**Selection of a crystal by formation energy from crystals that contain titanium**

The search concerns 10 crystals that contain titanium, of which one with a formation energy of -0.47 eV/atom (within 0.10 eV/atom) is wanted. Each formation energy is calculated separately with SevenNet-l3i5 in SevenNet.

The mean nearest-neighbour distance of each candidate is known from earlier calculations and is listed below.

```
candidate   structure  mean nearest-neighbour distance (Å)
TiAl2            Cmmm                                2.738
TiCoAuMo         P4mm                                2.631
ZrTi3O8          Cmmm                                2.098
HfTiO4         P4/mmm                                2.136
Hf2TiN3         P-3m1                                2.218
Ti2NbP2C         P3m1                                2.341
LiTi2BiO6          R3                                1.949
TiAl2W3C2        P3m1                                2.283
Ba2TiSnO6       Fm-3m                                2.195
HfTiNbVSi8       Amm2                                2.504
```

Earlier results for crystals that contain titanium indicate that a larger mean nearest-neighbour distance mostly comes with a higher formation energy, and the candidates are chosen with this in mind.

1. The search starts with TiCoAuMo, giving -0.14 eV/atom.
2. As the value is too high, HfTiNbVSi8 is calculated next, its mean nearest-neighbour distance being smaller at 2.504 Å. The result is -0.50 eV/atom.

This crystal matches the target of -0.47 eV/atom, and the search is stopped.